For RuWN (P4/nmm), we searched for the strain along [100] under uniaxial stress at which the uniaxial stress equals 6.4 GPa to within 1.0 GPa, using r2SCAN as implemented in VASP. Only the settings -2.4, -1.2, +1.2 and +2.4 % are accessible in these calculations.

The search begins at -2.4 %, with a result of -12.8 GPa. At this point the value is too low. It is known that more stretching needs more tensile stress. Following this, we chose -1.2 %, which gives -6.3 GPa. The linear estimate based on the last two runs is about +1.1 %. At +1.2 %, the nearest setting available, the result is 5.8 GPa. The run at +1.2 % gives 5.8 GPa, which is close enough to 6.4 GPa. This took three runs in all.

The following table gives the complete list of runs, kept in the order in which they were done.

```
strain (%)  uniaxial stress (GPa)
-2.4                        -12.8
-1.2                         -6.3
1.2                           5.8
```